# Reaching a chosen volume per atom in LiCuS (P6_3/mmc) by adjusting biaxial strain in the (0001) plane

We want to find the biaxial strain in the (0001) plane at which LiCuS (P6_3/mmc) attains a volume per atom of 15.21 Å³, to within 0.02 Å³. This is done with a series of calculations using r2SCAN in the unnamed plane-wave code. The calculations, however, can only be carried out at 0, +1, +2 and +3 %, and at no other settings.

The first run, at 0 %, gives 14.77 Å³.

The result up to this point is too low. It is known that stretching a crystal usually gives it more volume, so the setting has to be shifted accordingly, and with +1 % the calculation gives 14.93 Å³.

Drawing a straight line through the two latest results, we expect the target near +2.8 %. We therefore run at +3 %, the closest setting available, and obtain 15.22 Å³.

Since this is within the tolerance, no further runs are needed, and the search ends after three runs.